Search over pressure for a chosen volume per atom of AgAuBr2 (P3m1)

For AgAuBr2 (P3m1) I look for the pressure that brings the volume per atom to 25.8 Å³, give or take 0.1 Å³, using PBE+D3(BJ) in VASP. I can only run the calculations at 0, 0.5, 1, 1.5 and 2 GPa.

The first setting I try is 0 GPa. Result: 26.4 Å³. The last result is too high, and pressure lowers the volume per atom. I therefore chose 0.5 GPa as the next setting. Result: 25.8 Å³. The result matches the target of 25.8 Å³ closely enough, so I end the search.